Among 8 crystals of four elements, one with a formation energy of -2.1992 eV/atom, within 0.0700 eV/atom, is sought. The formation energy is calculated for one candidate at a time at the rSCAN level with VASP. The mean atomic mass of each candidate, known beforehand, is listed below.

| candidate | structure | mean atomic mass (u) |
|---|---|---|
| AlGaBiP | Pmm2 | 84.2 |
| SnPbBi2O6 | R-3 | 84.0 |
| AlGaInAs3 | P3m1 | 72.7 |
| Al3Ga2As3P2 | R3m | 50.7 |
| Mg4PbAs2P2 | P4/mmm | 57.4 |
| Si2GeSnO8 | Pmmm | 31.3 |
| Rb2NbSbO6 | Fm-3m | 48.2 |
| NaLaTi2Se6 | Amm2 | 73.1 |

For crystals of four elements, it is known from earlier results that the formation energy is mostly higher where the mean atomic mass is higher. This relation is applied when candidates are chosen.

AlGaBiP is calculated first and gives -0.1943 eV/atom. Since this result is too high, a crystal with a lower mean atomic mass is selected next: Si2GeSnO8, with 31.3 u, which gives -2.2393 eV/atom. This crystal is therefore the one sought, and the search was ended after two runs.